We ask at which share of B replaced by Al the lattice parameter a of BN (P-6m2) reaches 2.835 Å, within 0.030 Å, and answer this with rVV10 calculations in the unnamed plane-wave code. Runs are available at 0, 33.3, 50, 83.3 and 100 % and at no other settings.

Beginning at 100 %, we find 3.147 Å. Because the first run was already at a limit of the range and came out too high, the remaining choices all fall on one side. 83.3 % was next in line and produced 3.047 Å. Following a straight line through the two most recent runs, we expect the target around 48 %. At 50 %, the nearest available setting, we obtain 2.833 Å. That result lies within the tolerance, and no further runs were needed. The search took three runs in total.

The following table brings together each of these runs in the order they were made.

| share replaced (%) | a (Å) |
|---|---|
| 100 | 3.147 |
| 83.3 | 3.047 |
| 50 | 2.833 |